GaAlSb2 (C2/m): finding the biaxial strain in the (001) plane that gives the wanted in-plane stress

Goal for GaAlSb2 (C2/m): find the biaxial strain in the (001) plane that gives an in-plane stress of -0.837 GPa, to within 0.100 GPa. Runs are done in UPET at the PET-OMAD-S level. We can set up runs at -2, -1, +1 and +2 % and at no other setting.

Run 1, at +2 %, yields 1.423 GPa. Current value too high. As more stretching needs more tensile stress, +1 % is the setting to try now. It gives 0.704 GPa. Straight-line estimate: -1.1 %. The run at -1 %, nearest to it, yields -0.784 GPa. This meets the target of -0.837 GPa. Search ends.

All runs described above are listed below in the order they were made.

```
strain (%)  in-plane stress (GPa)
2                           1.423
1                           0.704
-1                         -0.784
```